## Setting the lattice parameter a of CaAs3 (C2/m) by varying the share of As replaced by P

The aim is the share of As replaced by P at which CaAs3 (C2/m) has a lattice parameter a of 8.762 Å, to within 0.020 Å. Calculations use PET-OMAD-S in UPET 0.3.1. Only the settings 0, 16.7, 66.7, 83.3 and 100 % are available for calculation, and no values in between can be run.

The first run, at 16.7 %, gives 9.075 Å.

Too high, but the direction is not yet clear from a single run. A second run at 0 % gives 9.102 Å.

The step took the result further from the target, so the search turns to 66.7 %. It gives 8.762 Å.

This is within the tolerance. The search is complete after three runs.